SrTi2SnS6 (P4/mmm): volume per atom controlled by pressure

To locate the pressure that brings the volume per atom of SrTi2SnS6 (P4/mmm) to 20.232 Å³ (tolerance 0.060 Å³), we carried out a series of PBEsol calculations with VASP 6.6.1. Calculations are available only at the following settings: 0, 2, 4 and 6 GPa.

At 0 GPa, the calculation gives 20.730 Å³.

Because pressure lowers the volume per atom, a value that is too high indicates on which side the target lies. The next run was therefore made at 2 GPa and yielded 20.265 Å³.

This lies within the tolerance of the target value, and the search therefore stops here.